Which of 10 crystals of space group Cmcm comes to a formation energy of −0.43 eV/atom, within 0.10 eV/atom? Calculations with PBE in Quantum ESPRESSO, made one candidate at a time, answer this.

The mean nearest-neighbour distance of each candidate is known from earlier calculations and is listed in the following table.

```json
[
  {"candidate": "Na3ZrF8", "mean nearest-neighbour distance (Å)": 2.10},
  {"candidate": "K2LiAs", "mean nearest-neighbour distance (Å)": 2.95},
  {"candidate": "Ni2CuSn", "mean nearest-neighbour distance (Å)": 2.57},
  {"candidate": "Pt3Ge2", "mean nearest-neighbour distance (Å)": 2.59},
  {"candidate": "SrRuO3", "mean nearest-neighbour distance (Å)": 2.11},
  {"candidate": "MgZr2O5", "mean nearest-neighbour distance (Å)": 2.04},
  {"candidate": "YAlSi", "mean nearest-neighbour distance (Å)": 2.75},
  {"candidate": "Y2HfO5", "mean nearest-neighbour distance (Å)": 2.12},
  {"candidate": "LiZrCuS3", "mean nearest-neighbour distance (Å)": 2.41},
  {"candidate": "RbAu2Br3", "mean nearest-neighbour distance (Å)": 2.82}
]
```

Earlier results for crystals of space group Cmcm show that those with a larger mean nearest-neighbour distance mostly have a higher formation energy, and I used this to guide the choice. I began with LiZrCuS3, which gave −1.19 eV/atom. The value was too low. Pt3Ge2 has a larger mean nearest-neighbour distance (2.59 Å) and gave −0.42 eV/atom. Its value matches the target of −0.43 eV/atom within the tolerance, so this is the crystal I was looking for.